### Tuning the minimum direct gap of Si11GeN16 (P1) by strain along [001] under uniaxial stress

The strain along [001] under uniaxial stress is sought at which the minimum direct gap of Si11GeN16 (P1) comes to 5.00 eV, to within 0.01 eV. Runs use r2SCAN with VASP. Calculations are available only at -2, -1, 0, +1 and +2 %.

At 0 %, the starting point, the result is 5.07 eV. The value is above the target. With one point the direction is unknown, so the next run is at −1 %, giving 5.14 eV. The last two results, joined by a straight line, point to about +1.0 %. At +1 %, the nearest setting, the result is 5.00 eV. This satisfies the tolerance. No more settings are tried.